## Tuning Co2Pt3Si10 (I4/mmm) to a wanted density by varying the pressure

We want the pressure at which Co2Pt3Si10 (I4/mmm) has a density of 7.554 g/cm³, give or take 0.010 g/cm³. The runs below use PBEsol in CP2K 2026.2. The choice is limited to 0, 1.5, 3, 4.5 and 6 GPa, so any answer has to be one of those.

The run at 6 GPa is the starting point, and it yields 7.740 g/cm³.

The value so far is too high. Since pressure raises the density, the next setting to try is 3 GPa, and that gives 7.619 g/cm³.

A straight line through the last two runs reaches the target at about 1.4 GPa. The nearest available setting is 1.5 GPa, which gives 7.556 g/cm³.

That is within the tolerance, so the search stops here.

For reference, here are all the runs described above, in the order they were made:

```
pressure (GPa),density (g/cm³)
6,7.740
3,7.619
1.5,7.556
```